The aim here is a film height of 8.41 Å for Bi3SbTe6 (single layer), to within 0.04 Å, by adjusting the share of Bi replaced by Ga. Each trial is a calculation with PBE in GPAW 26.7.0. It helps to keep in mind that the calculations cover just 0, 33.3, 66.7 and 100 %, and nothing beyond these settings.

A first calculation at 0 % yields 7.55 Å. The first run already used a setting at one end of the available range, and its result came out too low. That leaves only settings on one side to try, so the next run uses 66.7 %. It gives 8.00 Å.

The result has moved toward the target but has not reached it, so we continue to 100 % and get 8.43 Å. The target of 8.41 Å has now been reached closely enough, and the search finishes after three runs.